This section traces a search for the pressure at which the band gap of Mg2Zn3O5 (R3m) equals 1.366 eV, within 0.006 eV, based on PBE calculations performed in VASP. It should be kept in mind that the calculations were restricted to 0, 2, 4, 6 and 8 GPa.

A first calculation at 0 GPa gives a value of 1.310 eV.

With the extreme setting already giving too low a value, the search can only proceed in one direction. The next run therefore uses 4 GPa, and the value it gives is 1.369 eV.

That result is close enough to the target, so no further runs are needed. In total the search took two runs.

An interpolation between the runs places the exact value of 1.366 eV near 3.80 GPa.